At which biaxial strain in the (100) plane does Si5GeSn2 (R3m) reach a volume per atom of 24.03 Å³, to within 0.05 Å³? This is settled by PBEsol calculations run in the unnamed code. Only -1, 0, +1 and +2 % are available as settings for the runs.

First run at -1 %: 23.37 Å³. Result too low at this point. It is known that stretching a crystal usually gives it more volume. Following that, 0 % was tried and gave 23.70 Å³. The target should fall at about +1.0 %, going by a straight line through the last two runs. +1 % is the nearest available choice and gives 24.03 Å³. That is within tolerance, so the search stops here.